Our goal is a band gap of 2.5 eV, within 0.2 eV, and the candidates are 11 crystals of space group I-4. Each is calculated separately with HSE06@PBE using GPAW. The structures used here were not relaxed with the same method but had been relaxed beforehand with PBE.

Each candidate's mean atomic mass, known beforehand, appears in the table that follows.

```
candidate   mean atomic mass (u)
AlGaAg2S4                   55.1
Zn4TeSe2S                   72.4
CaMgWMoO8                   39.3
AlAsO4                      27.7
Al2AsPO8                    24.0
Al4As3PO16                  25.8
BaSrZrSnO6                  53.1
HfAg2PbSe4                 114.7
ZrSi2GeO8                   29.0
Si9Ge                       32.5
MgZnCd2Te4                 103.1
```

Earlier results for crystals of space group I-4 show that those with a higher mean atomic mass mostly have a smaller band gap. This trend guides the choice of which candidate to try next.

The search begins with CaMgWMoO8, which yields 4.9 eV. Because the last value is too high, the next candidate should have a higher mean atomic mass. Zn4TeSe2S, at 72.4 u, is chosen and yields 2.1 eV. That result is too low, so a crystal with a lower mean atomic mass comes next: AlGaAg2S4, whose mean atomic mass is 55.1 u. It gives 2.5 eV. This is within the tolerance around the target of 2.5 eV, so the crystal sought has been found.